Using SevenNet-l3i5 in SevenNet, we look for the share of Ni replaced by Li that brings the volume per atom of MgInNi2 (I4/mmm) to 14.7 Å³, within 0.2 Å³. Now, runs can be done at 0, 25, 50, 75 and 100 %, but not at any other setting.

The first run is at 50 %, and it comes out at 15.9 Å³. That is too high, and from a single run we can't tell which way to move, so the second run goes at 25 %. It gives 15.3 Å³.

That moved the right way but not far enough, so we go further, to 0 %, and get 14.7 Å³. So we have hit the target of 14.7 Å³ within the tolerance, and it took three runs in total.